The aim is to find the pressure that brings the volume per atom of Ti2CS (P6_3/mmc) to 11.981 Å³, within 0.030 Å³. Each run is a PBE calculation in Quantum ESPRESSO 7.5. For reference, the available settings are 0, 2, 4 and 8 GPa, and no others.

A first run is made at 4 GPa. The result is 12.236 Å³. It is known that pressure lowers the volume per atom. With the current value too high, the next setting to try is 8 GPa, which yields 11.998 Å³. The value is now close enough to 11.981 Å³, and the search ends after two runs.